The task is to identify, among 12 crystals of three elements, a crystal whose density equals 7.792 g/cm³ within 0.200 g/cm³. Calculations are performed with LDA in CP2K 2026.2 for one candidate at a time.

The table below gives the known mean atomic mass of all candidates.

<table>
<tr><th>candidate</th><th>structure</th><th>mean atomic mass (u)</th></tr>
<tr><td>Hg2AsI</td><td>R3m</td><td>150.8</td></tr>
<tr><td>Zn2CdS3</td><td>P3m1</td><td>56.6</td></tr>
<tr><td>CoAsO3</td><td>P4mm</td><td>36.4</td></tr>
<tr><td>LaCdHg2</td><td>Heusler</td><td>163.1</td></tr>
<tr><td>CaZn2P2</td><td>P-3m1</td><td>46.6</td></tr>
<tr><td>Hg2TeSe</td><td>I-42d</td><td>151.9</td></tr>
<tr><td>Al2BP3</td><td>P3m1</td><td>26.3</td></tr>
<tr><td>ZnSn2O3</td><td>C2/m</td><td>58.5</td></tr>
<tr><td>MoSeO4</td><td>Cmmm</td><td>39.8</td></tr>
<tr><td>InAlN2</td><td>Pmn2_1</td><td>42.5</td></tr>
<tr><td>CoNi2B3</td><td>C2/m</td><td>34.8</td></tr>
<tr><td>AlP2N3</td><td>C2/m</td><td>21.8</td></tr>
</table>

Since earlier results for crystals of three elements show a higher density mostly accompanying a higher mean atomic mass, this relation serves as a guide in the search. For Al2BP3, with which the search opens, the result is 2.559 g/cm³. To raise the value toward the target, a crystal with a higher mean atomic mass is chosen next: Hg2AsI, at 150.8 u, which gives 7.746 g/cm³. Since the value falls inside the tolerance, the search ends here with this crystal as the one sought.